This entry seeks a crystal with a density of 4.2 g/cm³, within 0.2 g/cm³, among 17 crystals of three elements. Each candidate is calculated in turn with optB88-vdW, using CP2K 2026.2. Each candidate's mean atomic mass, known beforehand, is given in the table below.

| candidate | structure | mean atomic mass (u) |
|---|---|---|
| W2Te3Se | P2_1/m | 138.2 |
| Sc2Ge2Te5 | Cm | 97.0 |
| InTlSe2 | I4/mcm | 119.3 |
| InBN2 | P-4m2 | 38.4 |
| NaIO4 | I4_1/a | 35.6 |
| CdSnSb2 | I-42d | 118.7 |
| TiSeS | P3m1 | 53.0 |
| MoSnTe4 | P2/m | 120.8 |
| In3As2P | I-4m2 | 87.5 |
| LaIr2Si2 | I4/mmm | 115.9 |
| Fe3NiP4 | Pm | 43.8 |
| LaTlS2 | R-3m | 101.9 |
| Ga2In3As5 | I-4m2 | 85.9 |
| TaSiAs | P4/nmm | 94.7 |
| HfSeS | P2/m | 96.5 |
| La2I3Cl3 | Amm2 | 95.6 |
| Zn3CdTe4 | P3m1 | 102.4 |

Within crystals of three elements, earlier work shows that a higher density is mostly found together with a higher mean atomic mass, and candidates are chosen accordingly.

Starting with HfSeS, one obtains 6.7 g/cm³.

The value lies above the target, so TiSeS, whose mean atomic mass of 53.0 u is lower, is calculated next, giving 4.2 g/cm³.

As the value meets the target of 4.2 g/cm³ within the tolerance, the search ends with this crystal.